**A target density among crystals that contain chlorine**

This part records a search among 11 crystals that contain chlorine for a density of 3.16 g/cm³, within 0.10 g/cm³. Each candidate was calculated on its own with vdW-DF-cx in SIESTA. I already had the mean atomic mass of each candidate. The list follows.

```json
[
  {"candidate": "PdBrCl (P3m1)", "mean atomic mass (u)": 73.9},
  {"candidate": "SnCl4 (P2/c)", "mean atomic mass (u)": 52.1},
  {"candidate": "KAl2TlCl8 (Cmmm)", "mean atomic mass (u)": 48.4},
  {"candidate": "MgCl2 (P6_3/mmc)", "mean atomic mass (u)": 31.7},
  {"candidate": "WMoN2Cl2 (P-6m2)", "mean atomic mass (u)": 63.1},
  {"candidate": "Sc2Br3Cl3 (R3)", "mean atomic mass (u)": 54.5},
  {"candidate": "Cs5Br2Cl3 (Cmmm)", "mean atomic mass (u)": 93.1},
  {"candidate": "Cs2AgSbCl6 (Fm-3m)", "mean atomic mass (u)": 70.8},
  {"candidate": "VSbCl (P3m1)", "mean atomic mass (u)": 69.4},
  {"candidate": "Cu4BN2Cl (P4/mmm)", "mean atomic mass (u)": 41.1},
  {"candidate": "Rb2TiCl6 (Fm-3m)", "mean atomic mass (u)": 47.9}
]
```

Among crystals that contain chlorine, the earlier calculations mostly pair a higher mean atomic mass with a higher density. I applied this rule only to crystals that contain chlorine when choosing the next candidate.

First I calculated Rb2TiCl6 and got 2.97 g/cm³. The value lies below the target, so I went on to KAl2TlCl8, whose mean atomic mass is higher (48.4 u). It gave 3.15 g/cm³. Since this result is within the tolerance, I stopped here. This is the crystal the search was for.